Using PET-OMat-S in UPET, we compute the elastic constant C44 of 14 crystals of space group R3m one by one until a candidate reaches 4 GPa within 1 GPa.

We list the volume per atom of all candidates, taken from earlier calculations, in the table below.

| candidate | volume per atom (Å³) |
|---|---|
| Li4CuAuSb2 | 16.966 |
| Al3In4As4P3 | 25.559 |
| TiVSi | 15.727 |
| Ga5SbAs4 | 25.043 |
| GaIn3Sb2As2 | 31.459 |
| MgZn3Cd3Se7 | 26.732 |
| Li2IBr | 29.395 |
| Ti6VC2N5 | 9.657 |
| AlIn4Sb5 | 35.222 |
| Si6SnPb | 24.267 |
| MgCoO2 | 12.287 |
| AlIn6Sb3As4 | 31.662 |
| Al2In3AsP4 | 24.628 |
| Sr3VMnO8 | 14.475 |

The choice of candidates follows a trend seen in earlier results for crystals of space group R3m. In these, a larger volume per atom usually comes with a lower elastic constant C44.

1. Our first calculation, for TiVSi, gives 10 GPa.
2. This is too high, so we turn to a crystal with a larger volume per atom: Li4CuAuSb2, with a volume per atom of 16.966 Å³, gives 18 GPa.
3. Li4CuAuSb2 departs from the expected trend and moves the value away from the target. Other factors than the volume per atom play a role, and the search continues. To bring the value down, we move to Si6SnPb, which has a larger volume per atom (24.267 Å³). Its result is 32 GPa.
4. The rule of thumb fails for Si6SnPb, whose result lies further from the target. The volume per atom alone thus does not determine the result, and we continue. Since the result is too high, the next candidate has a larger volume per atom. Li2IBr (29.395 Å³) gives 4 GPa.

With this result inside the tolerance, the search identifies this crystal and concludes after four runs.